Dependence of the density of Ti9Nb (P-6m2) on strain along [0001] under uniaxial stress

The question was at which strain along [0001] under uniaxial stress the density of Ti9Nb (P-6m2) comes to 5.13 g/cm³, within 0.01 g/cm³. We answered it with GFN1-xTB calculations in tblite. Calculations are available only at -3, -1.5, 0, +1.5 and +3 %.

We started at 0 % and obtained 5.06 g/cm³. So far the result is too low. It is known that stretching a crystal usually lowers its density. The search therefore moves to −1.5 %. There the value is 5.10 g/cm³. The last two runs define a straight line that meets the target at roughly −2.6 %. The nearest setting we could use was −3 %, and it gave 5.13 g/cm³. This meets the tolerance. In total, the search required three runs.